### Solution: picking one of the crystals that contain tantalum with a set band gap

Question: which of the 12 crystals that contain tantalum reaches a band gap of 2.26 eV, within 0.20 eV? It is answered by calculating one candidate at a time with HSEsol in VASP 6.6.1. All structures come from an earlier relaxation with PBE, a different method.

Already available for every candidate is its mean atomic mass:

| candidate | structure | mean atomic mass (u) |
|---|---|---|
| TaPbS2 | P6_3/mmc | 113 |
| Sr2TaBiO6 | I4/m | 66 |
| TaBi2SbO8 | Immm | 71 |
| ScTaO4 | P-4m2 | 48 |
| Cs4TaBiCl12 | P-3m1 | 75 |
| Li2TaNbO6 | R3 | 38 |
| ScTaPb2O6 | Amm2 | 74 |
| Y2ScTaO7 | Cmmm | 47 |
| Ba2TaRuO6 | P4/mmm | 65 |
| TaNbO5 | Imma | 51 |
| TaNbSe5 | Imma | 96 |
| TaNb2VO10 | Pm | 41 |

Since earlier results for crystals that contain tantalum mostly pair a higher mean atomic mass with a smaller band gap, this trend directs the search.

1. The first candidate is Sr2TaBiO6, with a band gap of 3.73 eV.
2. That is too high, so a crystal with a higher mean atomic mass comes next: Cs4TaBiCl12, with a mean atomic mass of 75 u. It gives 2.32 eV.

Here the crystal meets the target of 2.26 eV, and no further candidates need checking.